We seek, among 11 crystals of three elements, a crystal whose linear thermal expansion coefficient at 300 K is 32 ×10⁻⁶/K to within 1 ×10⁻⁶/K. Each candidate is calculated in turn using PBE in Quantum ESPRESSO 7.5.

Earlier calculations give the following values of Debye temperature for the candidates.

```json
[
  {"candidate": "Na2BrCl", "structure": "P4/mmm", "elastic Debye temperature (K)": 244.71},
  {"candidate": "CsCaF3", "structure": "cubic perovskite", "elastic Debye temperature (K)": 318.98},
  {"candidate": "NaLiS", "structure": "half-Heusler", "elastic Debye temperature (K)": 320.34},
  {"candidate": "KZnF3", "structure": "cubic perovskite", "elastic Debye temperature (K)": 406.18},
  {"candidate": "Al2NiRu", "structure": "Heusler", "elastic Debye temperature (K)": 497.73},
  {"candidate": "AlBAs2", "structure": "P-4m2", "elastic Debye temperature (K)": 475.97},
  {"candidate": "Sr2SeS", "structure": "P4/mmm", "elastic Debye temperature (K)": 288.84},
  {"candidate": "Al2SbP", "structure": "P-4m2", "elastic Debye temperature (K)": 368.89},
  {"candidate": "HfTi2B6", "structure": "R-3m", "elastic Debye temperature (K)": 936.56},
  {"candidate": "MgZnO2", "structure": "P4/mmm", "elastic Debye temperature (K)": 639.60},
  {"candidate": "ScInN2", "structure": "P4/mmm", "elastic Debye temperature (K)": 600.41}
]
```

Earlier results for crystals of three elements show that those with a higher Debye temperature mostly have a smaller linear thermal expansion coefficient at 300 K. This guides the choice of the next candidate. The first run concerns Al2NiRu and gives 10 ×10⁻⁶/K. The result is below target, so a lower Debye temperature is called for. Na2BrCl has 244.71 K and comes out at 46 ×10⁻⁶/K. The line through the two most recent results reaches the target near a Debye temperature of 343.11 K. We take NaLiS (320.34 K) and obtain 32 ×10⁻⁶/K. This crystal is the one sought, and the search ends.